### A search among crystals that contain strontium for a given formation energy

Among 12 crystals that contain strontium, a crystal with a formation energy of -2.598 eV/atom, within 0.100 eV/atom, is sought. Each candidate is calculated in turn with r2SCAN using GPAW. Earlier calculations give the following values of volume per atom for the candidates.

```
candidate         structure  volume per atom (Å³)
Sr2CuO3                Immm                  14.6
SrHfO3               I4/mcm                  13.7
SrHfTi2O6            P4/mmm                  11.6
Sr2PdSe3               Immm                  27.3
SrZrO3     cubic perovskite                  14.2
SrCaPCl              P4/mmm                  27.2
SrCN2                  R-3m                  17.2
KSrCO3F               P-6m2                  16.0
Na2SrSiS4           P-42_1m                  27.7
Rb3Sr            Cu3Au type                  81.6
SrMgS2               P4/mmm                  23.4
SrPbPBr                Pmm2                  41.9
```

The choice of candidates follows a trend seen in earlier results for crystals that contain strontium, where a larger volume per atom mostly goes with a higher formation energy. The calculation for Rb3Sr, chosen first, gives a formation energy of 0.130 eV/atom. With the result too high, the search turns to a smaller volume per atom. Sr2PdSe3, with 27.3 Å³, gives -1.578 eV/atom. Since the value exceeds the target, a crystal with a smaller volume per atom is chosen next. This is SrHfTi2O6, at 11.6 Å³, which gives -2.944 eV/atom. Linear estimation from the last two results places the target near a volume per atom of 15.6 Å³. The closest remaining candidate is KSrCO3F, at 16.0 Å³, which gives -2.606 eV/atom. The result agrees with the target of -2.598 eV/atom within the tolerance. The search ends with this crystal.